Task: find which of 11 point defects in crystals that contain tin has a change in volume per atom of −2.4 %, within 0.2 %. Change in volume per atom is calculated one candidate at a time with PBE+D3(BJ) in VASP. The table lists the distance to the site's neighbours of every candidate, taken from earlier calculations.

| candidate | crystal structure | defect | mean distance to neighbours (Å) |
|---|---|---|---|
| PtSn2Se4S2 | Cm | P-doped, cell of 27 atoms | 2.48 |
| PtSnSe3S | P3m1 | P-doped, cell of 24 atoms | 2.61 |
| SnSeS | Cm | 12.5% Bi | 2.78 |
| Hf2Sn2Se5S3 | Pm | Bi-doped, cell of 24 atoms | 3.16 |
| ZrHfSnSe6 | P3m1 | Sc-doped, cell of 36 atoms | 2.69 |
| SnPb2I4Br2 | P3m1 | S-doped, cell of 36 atoms | 2.78 |
| PtSnSe2S2 | P3m1 | Cl-doped, cell of 24 atoms | 2.77 |
| Sn2TeS3 | P3m1 | As-doped, cell of 24 atoms | 2.70 |
| ZrSnSe2S2 | Pm | As-doped, cell of 24 atoms | 2.76 |
| HfSnO4 | P-3m1 | Cl-doped, cell of 24 atoms | 2.68 |
| Sn2SeS3 | Pmc2_1 | I-doped, cell of 24 atoms | 3.02 |

Earlier results for point defects in crystals that contain tin mostly pair a larger distance to the site's neighbours with a larger change in volume per atom. The next candidate is chosen on that basis. The search starts with Sc-doped ZrHfSnSe6: change in volume per atom is −1.0 %. To bring the value down, P-doped PtSnSe3S (distance to the site's neighbours 2.61 Å, so smaller) is tried: −2.4 %. This is close enough to −2.4 %. The crystal sought has been found after two runs.